The question here is at which biaxial strain in the (001) plane the volume per atom of VCoSi (half-Heusler) reaches 12.816 Å³, within 0.020 Å³. It is answered with PBE calculations in Quantum ESPRESSO. Calculations for this entry are available only at -3, -2, -1 and 0 %.

The opening run is made at 0 % and comes out at 13.259 Å³.

The value so far is too high, and since stretching a crystal usually gives it more volume, the next setting to try is −1 %, which gives 13.102 Å³.

Taking a straight line through the previous two runs, the target falls at about −2.8 %, and the closest setting that can be used, −3 %, produces 12.805 Å³.

This result lies within the tolerance, and the search ends.

The table that follows lists each of these runs in turn, in the order they were made.

```
strain (%)	volume per atom (Å³)
0	13.259
-1	13.102
-3	12.805
```